This experiment searches 12 magnesium-doped crystals that contain oxygen for a change in volume per atom of 2.29 %, allowing 0.20 % either way. Each candidate is calculated separately with r2SCAN, using the unnamed code. The following values of distance to the site's neighbours come from earlier calculations on the candidates.

```
candidate    crystal structure                      defect  mean distance to neighbours (Å)
AlGaBi2O6                   R3  Mg-doped, cell of 40 atoms                            2.220
InGaZnO4                   R3m  Mg-doped, cell of 28 atoms                            2.145
ScB3O6                      C2  Mg-doped, cell of 40 atoms                            2.196
LuAlGa2O6                   R3  Mg-doped, cell of 40 atoms                            2.060
KNaLi6Pb2O8                 P1  Mg-doped, cell of 36 atoms                            1.948
Na2O              antifluorite  Mg-doped, cell of 48 atoms                            2.079
Zn2In2CdO6                 R3m  Mg-doped, cell of 44 atoms                            2.049
PbTiO3                    P4mm  Mg-doped, cell of 40 atoms                            2.039
Li6BrClO2               P4/mmm  Mg-doped, cell of 30 atoms                            1.965
YAlO3                      R32  Mg-doped, cell of 40 atoms                            2.140
LiCr3O8                   Pnnm  Mg-doped, cell of 48 atoms                            2.076
YTaO4                     C2/c  Mg-doped, cell of 24 atoms                            2.356
```

Earlier results for magnesium-doped crystals that contain oxygen show that those with a larger distance to the site's neighbours mostly have a smaller change in volume per atom. This guides the choice of the next candidate. The first candidate is Mg-doped Zn2In2CdO6, with a change in volume per atom of -0.06 %. The value is too low. We move to a smaller distance to the site's neighbours and take Mg-doped KNaLi6Pb2O8 (1.948 Å), which gives 2.33 %. The result matches the target of 2.29 % within the tolerance, and this crystal is the one sought. The search ends after two runs.